Finding the strain along [110] under uniaxial stress that gives Cd5Te4Se (I4/mmm) a chosen uniaxial stress

We seek the strain along [110] under uniaxial stress at which Cd5Te4Se (I4/mmm) has a uniaxial stress of 0.9 GPa, to within 0.2 GPa, and determine it with PBEsol calculations in VASP. For this question the available settings are -2, -1, +1 and +2 %, and the answer must be drawn from among them.

The first run, at +2 %, gives 1.5 GPa. The value so far is too high. Since more stretching needs more tensile stress, the next setting lies on the side that corrects this, and it is +1 %. It gives 0.8 GPa. This lies within the tolerance of the target, so the search ends after two runs. An interpolation between the runs places the exact value of 0.9 GPa at about +1.14 %.